The formation energy of GeO2 (P3_121) depends on the share of Ge replaced by Ti. Runs with PBEsol in VASP are used to find where it comes to -1.888 eV/atom, within 0.090 eV/atom. Runs can only be done at 0, 33.3, 66.7 and 100 %. Nothing in between is available.

We start at 66.7 % and obtain -2.593 eV/atom. With the value too low and no trend from one run, the next calculation at 0 % gives -1.704 eV/atom. With the target bracketed by 0 % and 66.7 %, the next setting is 33.3 %. The result is -2.151 eV/atom. No available setting meets the tolerance. The neighbours 0 % and 33.3 % bracket -1.888 eV/atom, and of these 0 % comes closest at -1.704 eV/atom. Linear interpolation puts the target near 14 %.